The goal is a minimum direct gap of 1.866 eV, within 0.070 eV. There are 9 crystals of two elements to choose from, and each is calculated with B3LYP in PySCF only when needed. The crystal structures were relaxed beforehand with PBE+D3(BJ), a different method from the one used for these values.

Each candidate's mean atomic mass is given below. It does not need to be calculated:

| candidate | mean atomic mass (u) |
|---|---|
| InTe (P6_3/mmc) | 121 |
| SnS2 (P4_2/nmc) | 61 |
| GeS2 (I-42d) | 46 |
| InS (P6_3/mmc) | 73 |
| MoSe2 (P6_3/mmc) | 85 |
| InSe (P6_3/mmc) | 97 |
| HfS2 (CdI2 type) | 81 |
| SnSe2 (CdI2 type) | 92 |
| SnS2 (CdI2 type) | 61 |

In earlier results for crystals of two elements, crystals with a higher mean atomic mass mostly show a smaller minimum direct gap. That is the rule used here to select candidates.

We start with GeS2. Its minimum direct gap comes out as 3.986 eV. With the value above the target, InSe is chosen for its higher mean atomic mass of 97 u. It yields 1.437 eV. From a linear estimate based on the last two results, the target lies near a mean atomic mass of 88 u. We take MoSe2 (85 u) and get 2.440 eV. Drawing a straight line through the last two results gives a mean atomic mass of about 92 u. The closest remaining candidate is SnSe2, at 92 u, which gives 1.860 eV. Here the search ends, since this is the crystal we wanted.